Here we search 11 crystals that contain aluminium for one whose band gap comes to 2.319 eV within 0.100 eV. Calculations with LDA in GPAW are run for one candidate at a time. Keep in mind that a different method, PBE, was used to relax the crystal structures before these calculations were done.

To guide the search, we can use the mean atomic mass of each candidate, which is already known and given in the table.

```
candidate              mean atomic mass (u)
AlW3C2 (P6_3/mmc)                     100.4
AlGaIn2P4 (P3m1)                       56.3
NaLaAl2Ge2 (Pmm2)                      60.2
AlInCo2Cu2 (P-6m2)                     64.5
TaAlO4 (P-4m2)                         45.3
GaAlAs2 (R3m)                          61.6
RbAlO2 (Fd-3m)                         36.1
MgCr6Al2GaAs3 (P-6m2)                  52.7
GaAlP2 (P-4m2)                         39.7
SrAl2SnO6 (P-3m1)                      35.6
AlGaO3 (Pnma)                          28.9
```

A useful guide here comes from earlier results for crystals that contain aluminium. In these, a higher mean atomic mass is mostly found together with a smaller band gap, and we chose candidates accordingly.

We begin the search with AlGaIn2P4 and obtain a band gap of 0.517 eV. The result is below the target. Following the rule of thumb, we turn to a lower mean atomic mass and try AlGaO3 (28.9 u), which gives 2.362 eV. This crystal is therefore the one we set out to find, with 2.319 eV as the target, and no further candidates needed checking.